# Al3In2P5 (R3m): the biaxial strain in the (0001) plane for a given band gap

The question is which biaxial strain in the (0001) plane brings the band gap of Al3In2P5 (R3m) to 0.924 eV within 0.020 eV. It is answered by runs with LDA in CP2K. The structures were relaxed with PBEsol before these calculations. Results can be obtained at -2, -1, 0, +1 and +2 % only.

A first calculation at +1 % yields 1.101 eV. The result is too high, and one run cannot show the direction. So the next run is at +2 %, which gives 1.160 eV. The linear estimate from the last two runs is about -2.0 %. The next run uses the nearest available setting, -2 %, and gives 0.819 eV. By a straight line through the last two results, the target lies at about -0.8 %. The nearest setting available is -1 %. There the result is 0.934 eV. This is within the tolerance of the target. The search ends with four runs in total.